We look for the biaxial strain in the (001) plane that brings the birefringence of MgGa2O4 (spinel) to 0.013 (tolerance 0.001), using PBEsol in VASP 6.6.1. Runs are possible only at -3, -2, -1 and 0 %.

The first try uses -1 % and yields 0.003. That is too low. One run does not show which way to go, so a second run follows at 0 %. It gives 0.000.

That step went in the wrong direction. A run on the opposite side, at -2 %, gives 0.008. The linear estimate from the last two runs is about -3.2 %. We run at -3 %, the closest available setting, and get 0.012. The run at -3 % gives 0.012, close enough to 0.013. That ends the search after four runs.